# Finding the pressure that gives NaAuBr2 (R-3m) the wanted minimum direct gap

To find the pressure that brings the minimum direct gap of NaAuBr2 (R-3m) to 1.46 eV, within a tolerance of 0.01 eV, a sequence of r2SCAN calculations was run with GPAW. Calculations are available only at 0, 0.5, 1 and 2 GPa, so the answer has to be drawn from these settings.

Starting at 0 GPa, one obtains 1.44 eV.

A value that is too low at the very end of the range leaves only the settings on one side to be tried, and the search accordingly moved to 0.5 GPa, where the result was 1.47 eV.

The result is therefore close enough to the target, and the search concluded after two runs.

Exactly 1.46 eV would, by interpolation between the runs, be attained near 0.333 GPa.